### Exercise: adjusting the share of Se replaced by S to set the lattice parameter c of InSbSe (Pm)

Using VASP 6.6.1 with rev-vdW-DF2, we search for the share of Se replaced by S at which the lattice parameter c of InSbSe (Pm) equals 7.39 Å within 0.01 Å. Calculations are possible at 0, 25, 50, 75 and 100 %, but not at any setting in between.

A first run at 75 % yields 7.36 Å. The result is below the target. To find which way to go, we make a second run at 100 %, which gives 7.33 Å.

From a straight line through the two most recent points, the target lies near 50 %. At 50 %, the nearest available setting, the result is 7.37 Å. A straight line through the last two runs reaches the target at about 25 %. The nearest available setting is 25 %, which gives 7.43 Å. The search ends without a match. Settings 25 % and 50 % are neighbours and their results lie on either side of 7.39 Å, but both miss the tolerance. Of the two, 50 % comes closest with 7.37 Å. Joining the two results with a straight line gives an estimate of about 42 % for the target.